The search covers 10 crystals of space group P-43m. For each candidate, VASP 6.6.1 calculates the density with PBEsol. The target is 6.35 g/cm³, with a tolerance of 0.20 g/cm³. The following table lists the mean atomic mass of the candidates, which is already known.

| candidate | mean atomic mass (u) |
|---|---|
| Ti5V3Cr16 | 51.0 |
| Si3P4 | 29.7 |
| Ca4H3F5 | 21.5 |
| Hg4Te3S | 152.2 |
| Si3As4 | 54.8 |
| In4BiSb3 | 129.2 |
| Cu4Br3Cl | 66.2 |
| ZnHg3Se4 | 122.9 |
| Si3Sb4 | 81.6 |
| Si3Sn5 | 84.7 |

Earlier results cover crystals of space group P-43m. They show that a higher mean atomic mass mostly comes with a higher density. The workflow uses this to pick candidates.

The search begins with Ca4H3F5, which gives a density of 2.71 g/cm³. The target is higher than this result. The next choice is ZnHg3Se4, whose mean atomic mass is higher, at 122.9 u. It gives 7.50 g/cm³. A linear estimate from the last two results points to a mean atomic mass of about 98.6 u. The closest remaining candidate is Si3Sn5, with 84.7 u. Its result is 4.89 g/cm³. Search outcome: no match. The wanted crystal should have a mean atomic mass between 84.7 u and 122.9 u, according to the results and the rule that guided the search. The remaining candidates all lie outside this range. Of the crystals computed, ZnHg3Se4 came closest, with 7.50 g/cm³.